### Searching crystals of space group C222 for a target density of states near the Fermi level

Which of 8 crystals of space group C222 has a density of states near the Fermi level of 0.34 states/eV per atom, within 0.01 states/eV per atom? We calculate the density of states near the Fermi level candidate by candidate with LDA in VASP 6.6.1. The structures come from a prior relaxation with PBEsol.

The following table gives the known mean atomic mass of each candidate:

```
candidate	mean atomic mass (u)
Ta2NbSi6	69.3
Ti2WGe6	79.5
Cr3Si4As2	46.5
Ta3Si4As2	89.4
Ta3Si2Ge4	98.8
V3Si4As2	46.1
Nb3Si4As2	60.1
NbV2Si6	40.4
```

Among crystals of space group C222, a higher mean atomic mass has mostly gone together with a lower density of states near the Fermi level in earlier results, and the search makes use of this. We start with NbV2Si6. The calculation gives 0.49 states/eV per atom. This is too high, so we take a crystal with a higher mean atomic mass next: Nb3Si4As2, whose mean atomic mass is 60.1 u. It gives 0.34 states/eV per atom. The result lies within the tolerance. We take this crystal as the answer and end the search.